**Tuning the band gap of WMoSe4 (Pmmn) by strain along [010] under uniaxial stress**

To establish the strain along [010] under uniaxial stress that gives WMoSe4 (Pmmn) a band gap of 0.75 eV, within 0.01 eV, a series of LDA calculations is run in SIESTA. Structural relaxation had been performed separately, with PBE+D3(BJ), before the values reported here were computed. Calculations are available only at -1, -0.5, 0, +0.5 and +1 %.

A first calculation at 0 % yields 0.80 eV. The value lies above the target, but with only one point the direction in which to proceed is undetermined. A run at −0.5 % gives 0.78 eV. A linear estimate from the last two runs places the target at about −1.25 %. The run is made at −1 %, the nearest available setting, and gives 0.75 eV. This satisfies the tolerance. The search therefore ends, having required three runs in total.